Our question is at what pressure the lattice parameter c of SiGeC (Ima2) reaches 11.820 Å, allowing a tolerance of 0.010 Å. To answer it, we run calculations with r2SCAN in GPAW. Only 0, 3, 6 and 9 GPa are available as settings for the runs, and any answer must be chosen from among them.

A first run at 0 GPa gives us 11.906 Å.

With a value that is too high, we can use what physics tells us to pick the next setting. In this case pressure usually shortens the lattice parameters, which points toward 3 GPa, and that setting gives 11.823 Å.

That result is close enough to the target, 11.820 Å, and the search ends after two runs.